## Finding the biaxial strain in the (0001) plane that gives LaRu3As2 (P6/mmm) the wanted mean nearest-neighbour distance

At which biaxial strain in the (0001) plane does the mean nearest-neighbour distance of LaRu3As2 (P6/mmm) reach 2.6234 Å, within 0.0010 Å? I answer this question with MACE-MPA-0 calculations in MACE. I can only run the calculation at the following settings: -1.6, -0.8, 0, +0.8 and +1.6 %.

The first run, at 0 %, gives 2.6345 Å. My result is too high at this point. Since stretching a crystal usually moves its atoms apart, the next setting should be −1.6 %. It gives 2.6235 Å. With this I have reached 2.6234 Å within the tolerance, after two runs in all.